Target: a band gap of 1.04 eV, within 0.20 eV. Candidates: 12 crystals that contain nitrogen. Method: r2SCAN in GPAW 26.7.0, one candidate per run. The crystal structures were relaxed beforehand with rev-vdW-DF2. The following table gives the mean atomic mass of each candidate, known before the search.

<table>
<tr><th>candidate</th><th>structure</th><th>mean atomic mass (u)</th></tr>
<tr><td>B6AsN5</td><td>P-62m</td><td>17.5</td></tr>
<tr><td>BN</td><td>zinc blende</td><td>12.4</td></tr>
<tr><td>AlBN2</td><td>P-3m1</td><td>16.5</td></tr>
<tr><td>AuBiNF</td><td>P3m1</td><td>109.7</td></tr>
<tr><td>CaInH2N</td><td>P-6m2</td><td>34.2</td></tr>
<tr><td>Al2PN</td><td>P-6m2</td><td>24.7</td></tr>
<tr><td>Ga2NCl</td><td>Pmn2_1</td><td>47.2</td></tr>
<tr><td>GaBAsN</td><td>P3m1</td><td>42.4</td></tr>
<tr><td>B6PN5</td><td>R32</td><td>13.8</td></tr>
<tr><td>B6SbN5</td><td>R32</td><td>21.4</td></tr>
<tr><td>Ga2PN</td><td>P-6m2</td><td>46.1</td></tr>
<tr><td>BN</td><td>Fmm2</td><td>12.4</td></tr>
</table>

For crystals that contain nitrogen, earlier results link a higher mean atomic mass to a smaller band gap in most cases. Candidates are chosen with this in mind.

Run 1: GaBAsN, with a band gap of 0.00 eV. This is too low, so the next candidate has a lower mean atomic mass: B6SbN5, with 21.4 u. It gives 1.13 eV. This matches 1.04 eV within the tolerance. The search ends here.